For Ru (hcp), we look for the share of Ru replaced by Pd that gives a density of states near the Fermi level of 1.111 states/eV per atom within 0.040 states/eV per atom, using PBEsol calculations in SIESTA. The setup permits runs at 0, 25, 50 and 75 %. No intermediate or further settings enter the calculation.

We start at 0 % and obtain 0.803 states/eV per atom. The value from the first run is too low. That run used an extreme setting, so the search moves to the one side left open and tries 25 %. The result is 1.095 states/eV per atom. This lies within the tolerance, and the search ends after two runs.